**Identification of a crystal of prescribed formation energy among crystals of space group Pmm2**

A formation energy of −0.319 eV/atom, to within 0.070 eV/atom, is sought among 12 crystals of space group Pmm2. One candidate at a time is calculated with PBE in VASP.

Values of the mean nearest-neighbour distance are available for all candidates from earlier calculations. They are set out in the following table.

```
candidate    mean nearest-neighbour distance (Å)
NiAg5Sn2                                    2.85
Zr3Ti4NbSi8                                 2.64
Co3Ni3Sn2                                   2.55
Ti4Al2BiSb                                  2.85
ZnCd3Se4                                    2.59
AlGaBiAs                                    2.59
Ba3HfTi2O9                                  2.13
Ta2Se5                                      2.48
KYPt2P2                                     2.61
Ga4SbAs2P                                   2.47
ScCuSO                                      2.12
Co3Ag3Sn2                                   2.66
```

Among crystals of space group Pmm2, those with a larger mean nearest-neighbour distance have mostly been found to have a higher formation energy as well. The choice is guided accordingly.

A first calculation is made for ScCuSO, giving −1.665 eV/atom. Too low a value calls for a larger mean nearest-neighbour distance, and Ga4SbAs2P, with 2.47 Å, is calculated next, yielding −0.290 eV/atom. The search is ended here, since this crystal is the one sought. It was found after two runs.